Using UPET with PET-OMat-S, the bulk modulus was computed candidate by candidate to find which of 11 crystals that contain zinc comes to 167 GPa within 2 GPa. Listed below is the mean nearest-neighbour distance for each candidate, as known from earlier calculations.

```
candidate	structure	mean nearest-neighbour distance (Å)
Zn3GaNi3Pb	Amm2	2.538
ZnCoSiO4	Imma	1.870
LiLa2ZnIn2	P-6m2	3.022
BaZn2B2	I4/mmm	2.431
BaZn3Ga	I4mm	2.803
Mg4ZnHgAs4	P3m1	2.699
CaZnCd2O4	P3m1	2.141
Mg3Zn5Cd2Te10	Pm	2.726
Zn4Hg2SeS5	P3m1	2.415
ZnCoF4	Cmmm	2.057
Zn3TeS2	P3m1	2.404
```

Earlier results for crystals that contain zinc show that those with a larger mean nearest-neighbour distance mostly have a lower bulk modulus. This trend guided the choice of candidates. The search opens with Mg3Zn5Cd2Te10, whose bulk modulus comes out at 38 GPa. Since the value falls short, a candidate with a smaller mean nearest-neighbour distance comes next. That is ZnCoSiO4 (1.870 Å), which gives 167 GPa. The search thus ends with this crystal, which meets the target within the tolerance.